At what pressure does the minimum direct gap of LaGa2BiO6 (P4/mmm) reach 2.877 eV, to within 0.020 eV? We answer this with PBE calculations in VASP. Calculations are available only at 0, 3, 6, 9 and 12 GPa, so the answer has to be one of these settings.

At 0 GPa, the starting point, the result is 2.719 eV. Too low at the outermost setting: the remaining candidates all lie on one side. Moving to 3 GPa, we obtain 2.801 eV. From a straight line through the two latest points, the target should lie at roughly 5.8 GPa. A run at 6 GPa, the nearest setting to this, yields 2.879 eV. The result is therefore acceptable and no further runs are needed.